We search for the pressure at which the band gap of W2TeSe3 (P3m1) reaches 1.49 eV within 0.02 eV, computing each run with PBE0@PBE in GPAW. We first relax all structures with rev-vdW-DF2 and then run the calculations on them. We restrict the calculations to the settings 0, 2, 4 and 8 GPa, since the setup admits no others.

We start at 0 GPa and obtain 1.91 eV. With the first setting at the edge of the range and its value too high, the search has only one direction to go. It proceeds to 2 GPa, which gives 1.76 eV.

Drawing a straight line through the last two results, we expect the target at about 5.6 GPa. The run at 4 GPa, the nearest setting, yields 1.65 eV. From a linear estimate through the last two points, the target lies at about 6.9 GPa. At the nearest setting, 8 GPa, we find 1.48 eV. The result meets the target of 1.49 eV within the tolerance, so the search stops here.

Below we list the runs described so far, one row per run, in order of execution.

```
pressure (GPa)  band gap (eV)
0                        1.91
2                        1.76
4                        1.65
8                        1.48
```